# Finding the biaxial strain in the (10-10) plane that gives HfWN2 (P-6m2) a chosen volume per atom

We want the volume per atom of HfWN2 (P-6m2) to come to 10.73 Å³, within 0.02 Å³, and ask which biaxial strain in the (10-10) plane achieves this. The answer comes from LDA calculations in the unnamed plane-wave code. The choice is restricted to -1, 0, +1 and +2 %, since these are the only settings at which a run can be made.

The first run, at 0 %, gives 10.57 Å³. So far the value is too low. Physics gives a clear hint here: stretching a crystal usually gives it more volume. Following that hint, we move to +2 % and obtain 10.87 Å³. A straight line through the last two runs reaches the target at about +1.1 %. The nearest setting available is +1 %, which gives 10.72 Å³. The search is finished, since this value is close enough to 10.73 Å³. It took three runs.